This section describes a search for the biaxial strain in the (001) plane that brings the volume per atom of Zr4CN3 (Cmmm) to 12.50 Å³, within 0.02 Å³. All runs use PBE in Quantum ESPRESSO 7.5. The set of admissible settings is restricted to -0.75, 0, +0.75 and +1.5 %.

Starting at 0 %, the value obtained is 12.36 Å³. With the value too low, the relation that stretching a crystal usually gives it more volume determines the side on which to continue. The run at +1.5 % returns 12.62 Å³. On a linear estimate from the last two runs, the target lies near +0.81 %. The closest setting available is +0.75 %, and the result there is 12.49 Å³. This result is within the tolerance, and the search ends after three runs.